At which pressure does the density of Mg2ScPO2 (I4/mmm) reach 3.440 g/cm³, within 0.020 g/cm³? PBEsol calculations in VASP answer this. The accessible settings are limited to 0, 4, 8 and 16 GPa.

At 0 GPa, the first run yields 3.229 g/cm³.
So far the result is too low. Because pressure raises the density, the search moves to 8 GPa. The result there is 3.427 g/cm³.
The value falls within the tolerance, and no further runs are needed.